We search 12 crystals of space group Cm that contain phosphorus for an effective hole mass of 0.103 mₑ, allowing 0.008 mₑ. The candidates are calculated one after another with PBEsol, using VASP.

Earlier calculations give the band gap of each candidate, as listed in the table below.

| candidate | band gap (eV) |
|---|---|
| AlIn4As3P2 | 0.305 |
| Al2Ga4SbP5 | 0.570 |
| AlGa4As2P3 | 1.312 |
| AlGa2AsP2 | 1.353 |
| Al4In2SbAs3P2 | 0.762 |
| Ga5InAs5P | 0.384 |
| Al7InSb2As2P4 | 0.604 |
| Ga3In3As2P4 | 0.329 |
| Al3In3AsP5 | 1.450 |
| AlGa5As3P3 | 1.035 |
| AlGa2InSb2AsP | 0.366 |
| AlGa4InAs5P | 0.516 |

For crystals of space group Cm that contain phosphorus, earlier results show that band gap and effective hole mass mostly rise together: a larger band gap usually means a larger effective hole mass. The choice follows from this.

The first candidate is Ga5InAs5P, with an effective hole mass of 0.069 mₑ. To bring the value up, we pick a crystal whose band gap is larger: Al7InSb2As2P4, at 0.604 eV. The result is 0.260 mₑ. The result is above the target. We therefore turn to a crystal with a smaller band gap, namely AlGa4InAs5P (0.516 eV), and obtain 0.104 mₑ. This is the crystal we were looking for, so the search ends here.